At which biaxial strain in the (100) plane does the mean nearest-neighbour distance of WMo5 (C2/m) come to 2.6914 Å, within 0.0020 Å? The question is addressed by calculations with EAM, carried out in LAMMPS. Calculations are available only at 0, +1, +2 and +3 %, so the question can be answered only for these settings.

The search begins at 0 %, where the result is 2.7258 Å. Because the opening run at the extreme end of the range already produced a value above the target, the search could move in one direction only. At +2 % the result was 2.6924 Å. This lies within the tolerance, and the search ends.